In-plane stress of Cr2CdS4 (spinel) as a function of biaxial strain in the (001) plane

At which biaxial strain in the (001) plane does the in-plane stress of Cr2CdS4 (spinel) come to -0.4 GPa? The answer is found by calculations with PET-OMat-S in UPET. A deviation of up to 0.1 GPa is accepted. Only the settings -1, -0.5, +0.5 and +1 % are available for runs.

A first calculation is made at -1 %. It returns -0.9 GPa.

The value so far is too low. Since more stretching needs more tensile stress, the next setting is taken from the side this points to. That setting is -0.5 %. It gives -0.4 GPa. The target of -0.4 GPa is reached within the tolerance. The search stops after two runs.